### Tuning the volume per atom of LaAuGe (P6_3mc) through the biaxial strain in the (0001) plane

For LaAuGe (P6_3mc), the volume per atom is to be brought to 24.138 Å³, within 0.030 Å³, by varying the biaxial strain in the (0001) plane. Calculations with PBE in SIESTA 5.4.2 supply the values. The accessible settings are limited to -1.5, -0.75, 0, +0.75 and +1.5 %.

The first run, at 0 %, gives 24.274 Å³. So far the result is too high. It is known that stretching a crystal usually gives it more volume. The search therefore moves to −0.75 %, which gives 24.133 Å³. The target was 24.138 Å³. This result is within the tolerance, so no further run is needed. Interpolation between the runs gives about −0.723 % for a value of exactly 24.138 Å³.